## Screening crystals of space group R-3m for a chosen value of the density

Here the search runs over 15 crystals of space group R-3m, seeking a density of 6.44 g/cm³ within 0.30 g/cm³. We compute one candidate at a time, with PET-OMat-S in UPET 0.3.1.

For each candidate the mean atomic mass is known in advance, as shown in the following table.

```
candidate   mean atomic mass (u)
Ti5Al2C3                    32.9
LaCuO2                      58.6
Ni3Ir                       92.1
HfNb3N4                     64.2
Sr2PCl                      60.4
Sc2TeSe                     74.1
KLaTe2                     108.3
AgMo                       101.9
LaTlSe2                    125.3
Zr3Hf3N8                    65.8
CoRu3                       90.5
ZrNbO4                      41.4
Ta2Nb2WGe5                 109.5
CoMo3                       86.7
GaAuO2                      74.7
```

The choice is guided by what earlier results show for crystals of space group R-3m, namely that a higher mean atomic mass mostly comes with a higher density.

We start with KLaTe2, whose density comes out as 4.53 g/cm³. To bring the value up, we pick LaTlSe2, whose mean atomic mass of 125.3 u is higher. This yields 6.36 g/cm³. The search is therefore over: this crystal meets the requirement.